The aim was to find the strain along [010] under uniaxial stress at which the volume per atom of Nb2BiSbCl16 (C2) reached 28.994 Å³, within 0.010 Å³. This was done with PET-OMat-S+D3(BJ) calculations in UPET 0.3.1. Runs were possible at 0, +1, +2 and +3 % and at no intermediate or further settings.

At 0 %, the first run gave 28.911 Å³. The value so far was too low. Since stretching a crystal usually gives it more volume, the next run used +2 %, which gave 29.085 Å³. A straight line through the last two runs reached the target at about +1.0 %. The nearest available setting was +1 %, which gave 28.995 Å³. That value was close enough to 28.994 Å³, and no further runs were made. In total the search took three runs.